### Choice of a crystal among crystals that contain nitrogen by elastic constant C44

Of 9 crystals that contain nitrogen, one is sought whose elastic constant C44 comes to 52 GPa, within 7 GPa. Each candidate is calculated in turn with r2SCAN in the unnamed plane-wave code. The following table lists the formation energy for every candidate, taken from earlier calculations.

| candidate | structure | formation energy (eV/atom) |
|---|---|---|
| Y3AlN4 | R-3m | -1.6626 |
| Zr3HfN4 | P4/mmm | -1.9250 |
| La3YN | Pm-3m | -0.5635 |
| Nb2WCN2 | P-6m2 | -0.7439 |
| Nb2VCN2 | P-6m2 | -0.9220 |
| HfRuN | P3m1 | -0.5501 |
| ZnAlSeN | R3m | -0.7140 |
| ZrZnN2 | P3m1 | -1.1249 |
| TaNbN2 | P-6m2 | -1.3370 |

Among crystals that contain nitrogen, a higher formation energy has mostly gone with a lower elastic constant C44 in earlier results, and the search uses this as a guide.

The search starts with Zr3HfN4, which gives 130 GPa. The result is too high. A crystal with a higher formation energy follows, TaNbN2 at -1.3370 eV/atom, and gives 240 GPa. For TaNbN2, the result moved the wrong way. The formation energy is therefore not the only guide. To lower the result, a crystal with a higher formation energy is taken: HfRuN (-0.5501 eV/atom). Its result is 51 GPa. This is the crystal that was looked for, and the search stops here.